Which of 11 crystals of space group I-4 has a minimum direct gap of 2.14 eV, within 0.10 eV? The minimum direct gap is calculated with PBE in Quantum ESPRESSO, one candidate at a time.

The table lists the volume per atom of each candidate, as obtained in earlier calculations.

```
candidate   volume per atom (Å³)
TiSiO4                     20.83
Au2GePbSe4                 29.06
CaLa4HgSe8                 26.85
NaLiB2O4                    8.14
LuTaSi2O8                   9.86
Si4GePbN8                  11.21
KIn2AgSe4                  32.03
Li2ZnSnS4                  21.90
Ag2GePbSe4                 29.67
SnCO4                      13.07
LiPbBO4                    12.14
```

Among crystals of space group I-4, those with a larger volume per atom have mostly had a smaller minimum direct gap in earlier results, and the choice of candidates follows this.

1. TiSiO4 comes first and gives 4.29 eV.
2. This is too high, so a crystal with a larger volume per atom comes next: Ag2GePbSe4, with 29.67 Å³. It gives 1.02 eV.
3. The last two results, joined by a straight line, reach the target at a volume per atom of about 26.64 Å³. Of the remaining crystals, CaLa4HgSe8 with 26.85 Å³ is closest. It gives 0.43 eV.
4. Contrary to the rule of thumb, the value for CaLa4HgSe8 departs from the target. Other factors than volume per atom matter, and the search goes on. To bring the value up, Li2ZnSnS4 with a smaller volume per atom (21.90 Å³) is calculated next: 2.11 eV.

The value falls inside the tolerance, so the search stops with this crystal.